Which share of Si replaced by Ge gives SiO2 (P6_3/mmc) a band gap of 5.4 eV, within 0.2 eV? Runs with PBEsol in Quantum ESPRESSO settle this. The runs are restricted to 0, 25, 50, 75 and 100 %, and no other settings are available.

A first calculation at 50 % yields 4.0 eV. The result is too low. To find the direction a second run is needed: at 100 % it gives 2.4 eV. A linear estimate from the last two runs puts the target near 6 %. We take the closest setting, 0 %, and obtain 5.4 eV. That is close enough to the target, so we stop here.